Selecting from crystals that contain oxygen by band gap

PBEsol calculations in the unnamed plane-wave code, one candidate at a time, are used to find which of 13 crystals that contain oxygen has a band gap of 2.36 eV to within 0.20 eV. The candidates and their shortest interatomic distances, as found in earlier calculations, are as follows.

```json
[
  {"candidate": "LaCuSeO (P4/nmm)", "shortest distance (Å)": 2.36},
  {"candidate": "Sr3Ti2O7 (I4/mmm)", "shortest distance (Å)": 1.94},
  {"candidate": "PbGeO3 (cubic perovskite)", "shortest distance (Å)": 1.92},
  {"candidate": "CoPtO2 (R-3m)", "shortest distance (Å)": 1.89},
  {"candidate": "SiO2 (P4_12_12)", "shortest distance (Å)": 1.62},
  {"candidate": "ZnSnO3 (R3c)", "shortest distance (Å)": 1.99},
  {"candidate": "WO2 (rutile)", "shortest distance (Å)": 1.96},
  {"candidate": "TiAl2O5 (Cmcm)", "shortest distance (Å)": 1.83},
  {"candidate": "Ta3O7F (Cmmm)", "shortest distance (Å)": 1.92},
  {"candidate": "BaTiO3 (R3m)", "shortest distance (Å)": 1.88},
  {"candidate": "Al2O3 (Amm2)", "shortest distance (Å)": 1.75},
  {"candidate": "ZnSO4 (F-43m)", "shortest distance (Å)": 1.47},
  {"candidate": "SnPbO3 (cubic perovskite)", "shortest distance (Å)": 2.04}
]
```

The choice of candidates follows a trend seen earlier for crystals that contain oxygen. Those with a larger shortest interatomic distance mostly have a smaller band gap.

Al2O3 is calculated first and gives 4.01 eV. The result is too high. Moving to a larger shortest interatomic distance, WO2 at 1.96 Å gives 0.00 eV. Linear estimate: target near shortest interatomic distance 1.84 Å. TiAl2O5, at 1.83 Å, is closest among those left and gives 3.02 eV. Drawing a straight line through the last two results gives about 1.86 Å for the shortest interatomic distance. Of those left, BaTiO3 (1.88 Å) is nearest: 2.32 eV. The result is close enough to 2.36 eV, and the search ends with this crystal.